### Screening of crystals that contain arsenic for a target transverse speed of sound

A transverse speed of sound of 2.36 km/s, within 0.02 km/s, is the target for a search among 8 crystals that contain arsenic. Each candidate is calculated in turn with PBEsol in VASP. Earlier calculations give the mean nearest-neighbour distance of every candidate, as listed in the following table.

```
candidate       structure  mean nearest-neighbour distance (Å)
Ba2Mg4BiAs3            Cm                                2.838
In6As5P              P3m1                                2.614
GaIn2AsP2            Imm2                                2.437
In4SbAs2P           I-42m                                2.609
AgAsN2              I-42d                                1.942
HfRhAs       half-Heusler                                2.600
AlInAs2             P-4m2                                2.512
GaInAs2             P-4m2                                2.514
```

For crystals that contain arsenic, earlier results indicate that the transverse speed of sound is mostly lower where the mean nearest-neighbour distance is larger. Candidates are chosen accordingly.

1. The first candidate is GaInAs2, with a calculated transverse speed of sound of 2.41 km/s.
2. A larger mean nearest-neighbour distance is sought because the last value is too high. The candidate In4SbAs2P (2.609 Å) is taken and gives 2.18 km/s.
3. With the result too low, HfRhAs is calculated next, as its mean nearest-neighbour distance of 2.600 Å is smaller. The value obtained is 2.37 km/s.

This result is close enough to 2.36 km/s, and the crystal is taken as the one sought. In total, three runs were made.